We searched for the biaxial strain in the (001) plane that brings the minimum optical phonon frequency of Mg2SeS (P-4m2) to 91 cm⁻¹ within 1 cm⁻¹, using PBEsol in VASP. We can run at -2, -1, 0, +1 and +2 % and at no other setting.

Starting at 0 %, we obtain 96 cm⁻¹. This exceeds the target, but a single run cannot show the direction. At +2 %, the second run yields 102 cm⁻¹. A linear estimate from the last two runs puts the target at about -1.7 %, so we run the closest setting, -2 %, and get 91 cm⁻¹. The target, 91 cm⁻¹, is met within tolerance, and the search ends.